Which pressure brings the density of KNaNiF4 (I4mm) to 3.587 g/cm³? We accept results within 0.020 g/cm³. Each run is done with UPET at the PET-OMat-S level. Runs can be done at 0, 2.5, 5 and 7.5 GPa and nowhere else. Any answer has to come from one of these settings.

We start at 0 GPa. The result is 3.213 g/cm³. The search stands at a value that is too low. It is known that pressure raises the density. Following that, the next setting is 2.5 GPa. It gives 3.356 g/cm³.

The last two runs suggest, by a straight line, a setting of about 6.5 GPa. The closest we can use is 7.5 GPa. It gives 3.590 g/cm³. That is within the tolerance of the target. The search ends here.